Following the mean nearest-neighbour distance of B2SbAs (R3m) as the strain along [0001] under uniaxial stress changes, up to the target value

Here the task is to find which strain along [0001] under uniaxial stress gives B2SbAs (R3m) a mean nearest-neighbour distance of 2.1531 Å, within 0.0020 Å, and optB88-vdW calculations in VASP do the work. What we have to work with is a fixed set of settings, namely -2, -1, 0, +1 and +2 %.

First we try 0 %. That gives 2.1383 Å. The value so far is too low, and since stretching a crystal usually moves its atoms apart, the next setting to try is +1 %, which gives 2.1462 Å. From the last two runs, a straight line suggests about +1.9 %. So +2 % is next, being the nearest we have, and it comes out at 2.1543 Å. This lands close enough to 2.1531 Å, so we are done after three runs.